Target: a mean nearest-neighbour distance of 2.9487 Å for TlBiSe2 (R-3m), within 0.0050 Å. Setting: pressure. Method: r2SCAN in GPAW 26.7.0. Calculations are available only at 0, 1.5, 3 and 6 GPa.

At 0 GPa, the result is 3.0440 Å. The current result is too high. It is known that pressure usually brings the atoms closer together. The search therefore moves to 3 GPa, which gives 2.9913 Å. A linear estimate from the last two runs gives about 5.4 GPa. We run at 6 GPa, the closest setting, and obtain 2.9506 Å. This is within the tolerance of the target, so the search stops.

The table below lists all runs in the order in which they were made.

\begin{tabular}{lr}
\hline
pressure (GPa) & mean nearest-neighbour distance (Å) \\
\hline
0 & 3.0440 \\
3 & 2.9913 \\
6 & 2.9506 \\
\hline
\end{tabular}